At which share of Ba replaced by Sr does the density of BaSnO3 (cubic perovskite) reach 6.08 g/cm³, within 0.04 g/cm³? This section answers the question with PBE+D3(BJ) calculations in SIESTA. Calculations are available only at 0, 33.3, 66.7 and 100 %.

The search starts at 0 %, where the result is 6.89 g/cm³.

A value that is too high at the extreme setting of the range leaves only one direction open. The search continued with 33.3 % and obtained 6.63 g/cm³.

Moving further in the same direction, to 100 %, gives 6.06 g/cm³.

The search ends at 100 % with a value of 6.06 g/cm³, which lies within the tolerance.

Interpolation between the runs places the exact value of 6.08 g/cm³ at about 97.7 %.